The question is which of 13 crystals of three elements has a minimum direct gap of 0.77 eV, within 0.10 eV. The minimum direct gap is calculated with r2SCAN+rVV10 in VASP, for one candidate at a time. The following table collects known values. It lists the volume per atom of each candidate, as found in earlier calculations.

```
candidate  structure  volume per atom (Å³)
Mg4CdO5        I-4m2                12.563
Pb2TeSe       P2_1/m                31.588
ZnPbSe2           Cm                27.747
Y2Ti2O7        Fd-3m                11.655
SnPbI4          R-3m                41.626
AlB3N4          Pmm2                10.285
LaAlO3          Imma                10.799
TiSnS4         P-6m2                21.096
Ga3AsP2         P3m1                20.882
GaBN2           Pmm2                11.127
ScHO2         Cmc2_1                10.471
GaInS2         P-3m1                23.896
Ge2Bi2Te5      P-3m1                31.169
```

Among crystals of three elements, the volume per atom and the minimum direct gap mostly move in opposite directions. So a larger volume per atom points to a smaller minimum direct gap. This guides the next choice. The search starts with Mg4CdO5. It gives 2.32 eV. This is too high. So the next candidate should have a larger volume per atom. It is GaInS2, with a volume per atom of 23.896 Å³. It gives 1.50 eV. A straight line through the last two results puts the target at a volume per atom of about 33.985 Å³. Of the candidates left, Pb2TeSe comes nearest, at 31.588 Å³. It gives 0.82 eV. This crystal is the one sought. The search took three runs.